The question is which of 11 crystals that contain vanadium has a density of states near the Fermi level of 0.38 states/eV per atom, within 0.04 states/eV per atom. The density of states near the Fermi level is calculated for one candidate at a time with PBEsol in VASP. The table below lists the mean nearest-neighbour distance for each candidate, taken from earlier calculations.

```
candidate  structure  mean nearest-neighbour distance (Å)
VCu4O4           I-4                                1.875
V2FeSi       Heusler                                2.510
Sc2V2CoCu     P4/mmm                                2.643
TiTa2VGe4       P2/m                                2.535
Ta4VC5          Immm                                2.175
Hf3VC4         Pm-3m                                2.253
V2SbTe         P-6m2                                2.720
NbVSe4          Cmmm                                2.457
TaV3N4          Pmm2                                2.066
Ta5V            Cmmm                                2.760
V6NiSi          Pm-3                                2.371
```

Since earlier results for crystals that contain vanadium show that a larger mean nearest-neighbour distance mostly comes with a higher density of states near the Fermi level, that relation is used to decide which candidate to try. The first candidate is V2FeSi, and its density of states near the Fermi level comes out at 1.18 states/eV per atom. Being too high, this calls for a candidate with a mean nearest-neighbour distance that is smaller. TaV3N4, at 2.066 Å, gives 0.13 states/eV per atom. A linear estimate from the last two results points to a mean nearest-neighbour distance of roughly 2.172 Å. The nearest remaining crystal is Ta4VC5 (2.175 Å), and its result is 0.40 states/eV per atom. This crystal fits the requirement, so no further candidates need to be checked.